We now seek, among 14 crystals of three elements, a crystal with a mean nearest-neighbour distance of 1.27 Å, allowing 0.06 Å. The mean nearest-neighbour distance is obtained with rVV10 in the unnamed plane-wave code for one candidate after another. For every candidate the mean atomic mass is already known, and the table below lists it.

| candidate | mean atomic mass (u) |
|---|---|
| MoTeO6 (P2_1/m) | 39.94 |
| Bi2Te2Se (Cm) | 150.43 |
| Ga2InN3 (Fmm2) | 49.38 |
| Ti2WSe6 (C2/m) | 83.71 |
| Sc2TeSe2 (R3m) | 75.09 |
| FeC5O5 (C2/c) | 17.81 |
| NbMoS4 (P-6m2) | 52.85 |
| CuC2N3 (Cmcm) | 21.60 |
| Ga2SeS (Cm) | 62.62 |
| Mo4Se7S (Pm) | 80.72 |
| WTeSe (Cm) | 130.14 |
| SnSO4 (Pnma) | 35.79 |
| MnSbS3 (R-3) | 54.58 |
| Sn4TeS7 (P3m1) | 68.91 |

Earlier results for crystals of three elements show that those with a higher mean atomic mass mostly have a larger mean nearest-neighbour distance. This guides the choice of the next candidate.

The search starts with Ga2InN3. Its mean nearest-neighbour distance is 1.91 Å. The result lies above the target. We therefore turn to a crystal with a lower mean atomic mass, namely FeC5O5 (17.81 u), and obtain 1.21 Å. This crystal satisfies the search, which ends here after two runs.